**SiGe3 (P-4m2): adjusting the pressure to reach a set mean nearest-neighbour distance**

Using LAMMPS and Tersoff, we search for the pressure at which SiGe3 (P-4m2) reaches a mean nearest-neighbour distance of 2.397 Å within 0.003 Å. Calculations are available only at the following settings: 0, 2, 4, 6 and 8 GPa.

The first run, at 0 GPa, gives 2.416 Å. Recall that pressure usually brings the atoms closer together. The value so far being too high, the next run takes 4 GPa, and the result is 2.380 Å. From a linear estimate based on the last two results, the target lies near 2.1 GPa. At 2 GPa, the closest setting, the result is 2.397 Å. This is within the tolerance, so the search ends.